**Picking one of the crystals that contain magnesium by its formation energy**

Among 10 crystals that contain magnesium, which one reaches a formation energy of −2.4026 eV/atom, within 0.0900 eV/atom? We calculate the formation energy with PBEsol in SIESTA, candidate by candidate.

The mean atomic mass is available for all candidates:

```
candidate             mean atomic mass (u)
MgSnSeS (R3m)                        63.51
MgO (Pm-3n)                          20.15
Mg6BiSbAs2 (Fmm2)                    62.64
MgHgTe10 (C2/m)                     125.07
MgAg2Pb (P6_3/mmc)                  111.81
Mg2Sb (antifluorite)                 56.79
Mg3Te2Se (C2/m)                      67.85
Mg4Pd (Ccce)                         40.73
CaMgPt6O8 (Pm-3)                     85.18
MgZn5Te6 (P3m1)                      93.07
```

Among crystals that contain magnesium, a higher mean atomic mass mostly goes with a higher formation energy. Earlier results show this. It guides which candidate to try next.

1. We calculate MgHgTe10 first. Its formation energy is −0.0302 eV/atom.
2. The last result is too high. So the next candidate has a lower mean atomic mass: Mg4Pd, at 40.73 u. It gives −0.1499 eV/atom.
3. Above the target, so we move to a lower mean atomic mass. MgO (20.15 u) yields −2.6071 eV/atom.

The search ends here without a match. From the results so far and the rule that guided the search, the wanted crystal should have a mean atomic mass between 20.15 u and 40.73 u. None of the untried candidates has a mean atomic mass in that range. The closest result was that of MgO, at −2.6071 eV/atom.